Which share of Hf replaced by Zr gives Hf3TiS8 (single layer) a formation energy of −1.703 eV/atom? The tolerance is 0.001 eV/atom. Runs with r2SCAN in VASP settle this. Each run must use one of the settings 0, 33.3, 66.7 and 100 %.

Run one is at 66.7 %. It gives −1.711 eV/atom.

The result is too low. A second point is needed to find the direction. At 100 % the value is −1.703 eV/atom. This is close enough to the target. No further runs are needed.